The question addressed here is at which strain along [0001] under uniaxial stress the band gap of ScAlN2 (P3m1) reaches 4.463 eV, within 0.006 eV, and calculations with VASP at the HSE06 level are used to answer it. The structures had been optimised beforehand with r2SCAN, a different method from that of the present calculations. Because runs can be performed only at -0.75, 0, +0.75 and +1.5 %, the discussion that follows is confined to these settings.

The opening run is made at +1.5 % and returns 4.404 eV.

A value that is too low at the very end of the range leaves only the settings on one side to be tried, and the search accordingly moved to +0.75 %, where the result was 4.460 eV.

The result is therefore close enough to the target, and the search concluded after two runs.